Here the task is to find, among 11 crystals that contain palladium, a crystal whose formation energy is −1.91 eV/atom, with a tolerance of 0.06 eV/atom. Each candidate is calculated separately with PBE+U, running VASP.

Each candidate comes with a known mean atomic mass, given in this table.

| candidate | structure | mean atomic mass (u) |
|---|---|---|
| CrPdO3 | C2/c | 41.3 |
| Eu4Au9Pd13 | P-6m2 | 144.8 |
| Gd2TmPd4Ge4 | Immm | 109.1 |
| ZnCr4PdO8 | F-43m | 36.3 |
| LiMnPdF6 | P4_2nm | 31.4 |
| Mn3PdO7 | P2_1/m | 34.8 |
| Eu3Ag2Pd4Sb5 | Pmmn | 121.9 |
| Gd5In4Pd2 | Pbam | 132.6 |
| GdPdPb2 | Cmcm | 169.5 |
| Nd2EuPd5Sn5 | C2/m | 120.5 |
| Mn4PdO5 | P2/m | 40.6 |

Among crystals that contain palladium, a higher mean atomic mass has mostly gone with a higher formation energy in earlier results, so I let that steer the search.

The first candidate is GdPdPb2. It gives −0.39 eV/atom.

That is too high, so I turn to a crystal with a lower mean atomic mass: CrPdO3, at 41.3 u. It gives −1.31 eV/atom.

The result is too high. The next candidate should have a lower mean atomic mass, so I take LiMnPdF6, with 31.4 u, and obtain −2.42 eV/atom.

Drawing a straight line through the two latest points, I expect the target at a mean atomic mass of about 35.9 u. I take ZnCr4PdO8, at 36.3 u, the nearest one left, and obtain −1.98 eV/atom.

The result is too low. The next candidate should have a higher mean atomic mass, so I take Mn4PdO5, with 40.6 u, and obtain −1.55 eV/atom.

This is where the search ends without a match. The rule and the results both point to a mean atomic mass between 36.3 u and 40.6 u, and no untried candidate has one there. The nearest result belongs to ZnCr4PdO8, at −1.98 eV/atom.